Problem: which of 9 crystals of space group P3m1 that contain arsenic has a lattice parameter a of 4.22 Å, within 0.03 Å? The lattice parameter a is calculated for one candidate at a time with LAK in VASP. The mean atomic mass of each candidate is already known and listed below.

| candidate | mean atomic mass (u) |
|---|---|
| AlGaInAs3 | 72.72 |
| In2BAsP2 | 62.89 |
| GaAlAs2 | 61.64 |
| AlInAs2 | 72.91 |
| Hg2AsCl | 127.89 |
| Al3AsN2 | 30.65 |
| Cd2AsCl | 83.80 |
| Al6SbAs3N2 | 44.70 |
| Al5BAs6 | 49.60 |

For crystals of space group P3m1 that contain arsenic, a higher mean atomic mass mostly goes with a larger lattice parameter a, as earlier results show. We use this to choose.

We begin with Al5BAs6 and obtain 3.95 Å. Too low, then. Next is AlInAs2, whose mean atomic mass of 72.91 u is higher, and it yields 4.21 Å. Here we have found the crystal in question, and no further run is needed.